The task is to find the biaxial strain in the (001) plane that brings the maximum zone-centre phonon frequency without LO shift of AlAs (zinc blende) to 368.96 cm⁻¹, within 0.90 cm⁻¹. Each run is a calculation with LAK in VASP. The calculations are limited to the settings -3, -2, -1 and 0 %.

The first run is at −3 %. It gives 380.18 cm⁻¹.

The first setting lies at the end of the range. Its value is too high. So the search continues on the one side that is left, with −2 %. This gives 374.25 cm⁻¹.

A straight line through the last two runs reaches the target at about −1.1 %. The nearest available setting is −1 %. It gives 368.51 cm⁻¹.

The tolerance is met. The search took three runs.